### Searching crystals of two elements for a given maximum atomic spin moment

Calculations with WC in FLEUR MaX-R8.1 are run on 13 crystals of two elements in turn. The aim is a maximum atomic spin moment of 2.21 μB. The tolerance is 0.05 μB. The structures used here come from a prior relaxation with LDA. The following table lists the density of states near the Fermi level of each candidate. These values come from earlier calculations.

\begin{tabular}{lrr}
\hline
candidate & structure & DOS within 0.2 eV of the Fermi level (states/eV per atom) \\
\hline
Fe3Rh & R-3m & 0.925 \\
FeNi & R-3m & 1.056 \\
Fe7Pd & Im-3m & 1.054 \\
MnFe3 & R-3m & 1.171 \\
Fe2Ni & I4/mmm & 0.837 \\
Fe3Co & R-3m & 0.896 \\
MnRh & P4/mmm & 1.003 \\
Fe7Pt & Im-3m & 0.898 \\
GdRu2 & cubic Laves & 1.013 \\
PtRu7 & P4/mmm & 1.991 \\
CoRh & Cmmm & 1.581 \\
TmZn & CsCl type & 3.562 \\
Fe7Ni & C2/m & 1.083 \\
\hline
\end{tabular}

In earlier results for crystals of two elements, the density of states near the Fermi level and the maximum atomic spin moment mostly move in opposite directions. Candidates with a higher density of states near the Fermi level are therefore expected to have a smaller maximum atomic spin moment. This guides the choice.

The first candidate is Fe7Pd. Its maximum atomic spin moment comes out as 2.46 μB. This result is too high. The next candidate therefore has a higher density of states near the Fermi level. It is MnFe3, with a density of states near the Fermi level of 1.171 states/eV per atom. Its result is 1.92 μB. The target is higher than this result. The next choice is FeNi, whose density of states near the Fermi level is lower, at 1.056 states/eV per atom. It gives 2.20 μB. Its result matches the target of 2.21 μB within the tolerance. This crystal is the one sought.